Question: at which pressure does the lattice parameter b of CS2 (Pbcn) reach 7.536 Å, within 0.040 Å? I answer it with HSE06+D3 calculations in VASP 6.6.1. Runs are possible at 0, 0.5, 1, 1.5 and 2 GPa only, so I have to work with those points.

First run at 0 GPa: 8.014 Å. The value so far is too high. Since pressure usually shortens the lattice parameters, I moved to 0.5 GPa, which gives 7.691 Å.

The step went the right way but fell short. At 1 GPa, further on, I get 7.511 Å. Close enough to 7.536 Å. I stop the search after three runs. Interpolating between runs places exactly 7.536 Å near 0.931 GPa.